We looked among 10 crystals that contain indium for one whose band gap came to 0.7 eV, within 0.1 eV, calculating one candidate after another with optB88-vdW in CP2K 2026.2.

Below are the candidates together with their mean nearest-neighbour distance, as found in earlier calculations.

| candidate | mean nearest-neighbour distance (Å) |
|---|---|
| In2O3 (R3m) | 2.156 |
| NaInS2 (R-3m) | 2.735 |
| AlGaInSb3 (P3m1) | 2.735 |
| In2SbP (P3m1) | 2.674 |
| GaIn3As4 (P-43m) | 2.593 |
| GaInS2 (P6_3mc) | 2.469 |
| In3Pt2Sn (R3m) | 2.819 |
| InF3 (R-3c) | 2.113 |
| Sc2GaIn3N6 (Cm) | 2.220 |
| GaIn5As6 (P-4m2) | 2.653 |

The choice of candidates drew on a pattern seen earlier in crystals that contain indium: where the mean nearest-neighbour distance was larger, the band gap was mostly smaller. The search began with AlGaInSb3, which gave 0.0 eV. Since the value was below the target, GaIn3As4 was tried next, with a smaller mean nearest-neighbour distance of 2.593 Å. The result was 0.0 eV. The result fell short, so a crystal with a smaller mean nearest-neighbour distance came next. GaInS2, at 2.469 Å, gave 0.7 eV. The match was close enough to 0.7 eV, and the search among the crystals ended with this one.